HgAs2O6 (P-31m): biaxial strain in the (0001) plane needed for a given band gap

Target: a band gap of 0.41 eV (within 0.02 eV) for HgAs2O6 (P-31m). The biaxial strain in the (0001) plane is varied and each setting is calculated with PBE in Quantum ESPRESSO. The answer is limited to the computed settings, which are 0, +0.75, +1.5 and +2.25 %.

The first run, at 0 %, gives 0.52 eV. Because the first run, at the end of the range, gave too high a value, all remaining candidates lie on one side. The next is +0.75 %, with a result of 0.42 eV. This value is close enough to 0.41 eV, so no further runs are needed. Total: two runs.